We search 8 crystals that contain gallium for one with a minimum direct gap of 0.366 eV. A deviation of up to 0.040 eV is accepted. Each candidate is calculated in turn with AM05 in ABINIT 10.8.3. The crystal structures had been relaxed beforehand with a different method, r2SCAN.

The following table gives one known value per candidate, the mean atomic mass.

| candidate | structure | mean atomic mass (u) |
|---|---|---|
| Al2Ga3As5 | I-4m2 | 63.8 |
| Sc3Al2GaN6 | Cm | 28.5 |
| GaAgSe2 | I-42d | 83.9 |
| GaAgTe2 | I-42d | 108.2 |
| Ga3AsP2 | I-4m2 | 57.7 |
| Al2Ga3InAs6 | P3m1 | 69.0 |
| Al2Ga3InP6 | P3m1 | 47.0 |
| AlGaAsP | R3m | 50.7 |

Earlier results for crystals that contain gallium help here. In them, mean atomic mass and minimum direct gap mostly move in opposite directions. The choice of candidate follows from this.

First, Ga3AsP2 is calculated. Its minimum direct gap is 1.306 eV. Since the result is too high, the next candidate has a higher mean atomic mass. It is GaAgSe2, whose mean atomic mass is 83.9 u. The calculation gives 0.349 eV. This is within the tolerance of the target. This crystal is the one we were looking for.